For Ga3InS4 (P3m1), the strain along [1-100] under uniaxial stress was sought at which the mean nearest-neighbour distance equalled 2.3963 Å to within 0.0020 Å. The runs used PBE+D3(BJ) in GPAW. The workflow allowed runs at -3, -1.5, 0, +1.5 and +3 % and at no other settings.

At 0 %, the first run gave 2.4011 Å.

Because stretching a crystal usually moves its atoms apart, a result that was too high indicated which side to search next. The workflow ran -1.5 % and obtained 2.3906 Å. Between the neighbouring settings -1.5 % and 0 % the result crossed the target of 2.3963 Å, but neither setting gave a value within the tolerance, so no setting was found. The closest was 0 % at 2.4011 Å. On a straight line between the two results, the target was reached at about -0.7 %.